At which biaxial strain in the (100) plane does the mean nearest-neighbour distance of SiSe2 (Ibam) reach 2.3136 Å, within 0.0009 Å? Calculations with rev-vdW-DF2 in VASP 6.6.1 answer this. Only the values -1.5, 0, +1.5 and +3 % can be sampled in the calculations.

The search begins at 0 %, which gives 2.3074 Å.

The last value was too low. It is known that stretching a crystal usually moves its atoms apart. This points to +3 % as the next setting. The run gave 2.3200 Å.

From a straight line through the last two points, the target lies at about +1.5 %. The run at +1.5 % gives 2.3135 Å.

This meets the target of 2.3136 Å within the tolerance. The search ends.